Finding the biaxial strain in the (0001) plane that gives MgZnO2 (P3m1) a chosen mean nearest-neighbour distance

For MgZnO2 (P3m1), we search for the biaxial strain in the (0001) plane that brings the mean nearest-neighbour distance to 1.98 Å, allowing a deviation of 0.01 Å. All runs use SevenNet-0 in SevenNet 0.13.0. Only the following settings are available for runs: -1.5, 0, +1.5 and +3 %.

The run at 0 % comes first and gives 2.00 Å.

Because stretching a crystal usually moves its atoms apart, a result that is too high points toward -1.5 %. Running at -1.5 %, we obtain 1.98 Å.

Since this is within the tolerance, the search is finished after two runs.